Na3Sb (P6_3/mmc): finding the share of Na replaced by K that gives a chosen volume per atom

I looked for the share of Na replaced by K at which Na3Sb (P6_3/mmc) has a volume per atom of 39.695 Å³, allowing 0.600 Å³ either way, and used PET-OMAD-S in UPET 0.3.1 for every run. The available settings are 0, 16.7, 66.7, 83.3 and 100 %. No runs are possible between or beyond these values.

I started at 16.7 %, which gave 30.905 Å³. The value is too low, and one run alone does not show the direction. A second run at 66.7 % gave 37.901 Å³.

A straight line through the last two runs reaches the target at about 80 %. The nearest setting available is 83.3 %, and it gave 39.815 Å³. Since this lies within the tolerance, no further runs were needed. The search took three runs in total.

Here is the complete list of runs, in the sequence in which I made them:

```
share replaced (%)	volume per atom (Å³)
16.7	30.905
66.7	37.901
83.3	39.815
```